Selecting among crystals that contain mercury by minimum direct gap

A minimum direct gap of 2.565 eV, to within 0.070 eV, is sought among 8 crystals that contain mercury. Each candidate in turn is calculated with G0W0@PBE in VASP 6.6.1. The structures used had previously been relaxed with PBE+D3(BJ).

For every candidate, the mean atomic mass is known in advance:

```
candidate	structure	mean atomic mass (u)
HgTe	P3_221	164
HgPbTeSe	P6_3mc	154
HgF2	rutile	80
HgI2	P4_2/nmc	151
HgPbSe2	R3m	141
Hg3TeS2	C2	132
HgPbS2	R3m	118
HgO	Pnma	108
```

Among crystals that contain mercury, a higher mean atomic mass has mostly gone with a smaller minimum direct gap in earlier results, and the choice of candidates is guided by this.

The first calculation, for HgPbSe2, yields 1.018 eV.

The value is too low. A crystal with a lower mean atomic mass is taken next, HgO (108 u), and gives 2.569 eV.

Being within the tolerance, this crystal satisfies the search, and no further candidates are examined.